For Si4Ge5Sn2C (Cm), the volume per atom should reach 20.106 Å³, within 0.070 Å³. The task is to find the pressure at which this happens. Each run is an r2SCAN calculation in VASP. We were limited to runs at 0, 2, 4 and 6 GPa.

A first run is made at 2 GPa. It gives 20.918 Å³.

So far the result is too high. Since pressure lowers the volume per atom, the next setting should be 6 GPa. The run with 6 GPa gives 20.071 Å³. This is within the tolerance. The search is complete.